### Candidates among crystals of two elements for a set minimum direct gap

The search covers 11 crystals of two elements. The goal is a minimum direct gap within 0.200 eV of 6.265 eV, computed with r2SCAN in GPAW 26.7.0 for one candidate after another. The geometries come from a prior relaxation with PBEsol. The following table gives the mean atomic mass, already known, for each candidate.

```
candidate	mean atomic mass (u)
ZnO (P4_2/mnm)	40.7
NiF2 (rutile)	32.2
Si3N4 (Fd-3m)	20.0
Lu2O3 (P-3m1)	79.6
SiGe (Cc)	50.4
Si5Ge3 (P-4m2)	44.8
Li2O (antifluorite)	10.0
SiC (zinc blende)	20.0
BeS (zinc blende)	20.5
PbSe (rock salt)	143.1
Si3Sn (Fmm2)	50.7
```

The choice follows a trend from earlier results for crystals of two elements: where the mean atomic mass is higher, the minimum direct gap is mostly smaller. The first candidate is NiF2, with a minimum direct gap of 3.362 eV. The last result is below the target, so Li2O follows, whose mean atomic mass of 10.0 u is lower. It yields 6.163 eV. This crystal is the one that was looked for, so the search ends after two runs.